Calculations at the PBEsol level in VASP 6.6.1 are used here to find at which share of Sn replaced by Si the volume per atom of Sn (I4_1/amd) equals 27.084 Å³, within 0.600 Å³. The available settings are 0, 33.3, 66.7, 83.3 and 100 %, and runs at settings in between are not possible.

The search begins at 100 %, which gives 15.053 Å³. Too low at the extreme setting means the remaining settings are all on one side. The next run uses 83.3 % and returns 17.330 Å³. Using a straight line through the two latest results gives about 12 %, and the run at 0 %, the nearest setting, gives 26.890 Å³. The search is complete after three runs, since the value meets the tolerance.